### Setting the mean nearest-neighbour distance of TiIrSi2 (P2_1/m) by adjustment of biaxial strain in the (001) plane

The objective is a mean nearest-neighbour distance of 2.4184 Å for TiIrSi2 (P2_1/m), to within 0.0010 Å, by adjusting the biaxial strain in the (001) plane. Each run is a PBEsol calculation in VASP 6.6.1. Only the following settings can be evaluated: -1, 0, +1 and +2 %.

A first calculation at 0 % yields 2.4267 Å.

With the result too high, the next setting is chosen on the side indicated by physics: stretching a crystal usually moves its atoms apart. The run at -1 % returns 2.4183 Å.

This is within the tolerance of the target, and the search ends.